# Search for the share of Pt replaced by Ni at which Pt4Si3Ge (Pm) reaches a target formation energy

At which share of Pt replaced by Ni does the formation energy of Pt4Si3Ge (Pm) reach -0.4467 eV/atom, within 0.0080 eV/atom? Calculations with PBE in GPAW answer this. The settings open to calculation are 0, 25, 50, 75 and 100 %, and no others.

At 50 % the result is -0.4995 eV/atom.

Too low, with no direction known from one run. A second run at 25 % yields -0.5508 eV/atom.

By a straight line through the last two runs, the target lies near 76 %. At 75 %, the nearest available setting, the result is -0.4814 eV/atom.

Not far enough yet. A run further on, at 100 %, yields -0.4434 eV/atom.

That is close enough to the target, so the search stops here.